We want to find which of 14 crystals that contain selenium has a Debye temperature of 209.86 K, within 9.00 K. We calculate the Debye temperature for one candidate at a time with PBE in CP2K. The table below lists the known mean atomic mass of each candidate.

| candidate | structure | mean atomic mass (u) |
|---|---|---|
| Zn2SeS | P-4m2 | 60.4 |
| SnPb6Se7 | R-3 | 136.8 |
| ZrSiSe | P4/nmm | 66.1 |
| Zn3Se2S | I-4m2 | 64.4 |
| SrHfSe3 | cubic perovskite | 100.6 |
| CdSe | zinc blende | 95.7 |
| NbSeF2 | P4/mmm | 52.5 |
| Ge2SeS | R-3m | 64.1 |
| Sr2SeS | P4/mmm | 71.6 |
| SnPbSeS | R3m | 109.2 |
| Pb2SeS | Pmn2_1 | 131.4 |
| Pb6TeSe3S2 | Cm | 139.3 |
| Hg2SeS | P3m1 | 128.1 |
| CdPb2Te2Se | P-3m1 | 143.5 |

To choose the next candidate, I rely on earlier results for crystals that contain selenium: those with a higher mean atomic mass mostly have a lower Debye temperature.

The first candidate is Sr2SeS, and its Debye temperature is 290.31 K. To bring the result down, we look for a crystal with a higher mean atomic mass. SrHfSe3, at 100.6 u, gives 249.35 K. From a linear estimate based on the last two results, we expect the target near a mean atomic mass of 128.6 u. The nearest remaining candidate is Hg2SeS, at 128.1 u, which yields 151.45 K. The last two results suggest, by a straight line, a mean atomic mass of about 111.7 u for the target. Among the candidates left, SnPbSeS (109.2 u) is nearest, and its result is 208.45 K. That is close enough to 209.86 K, and the search ends with this crystal.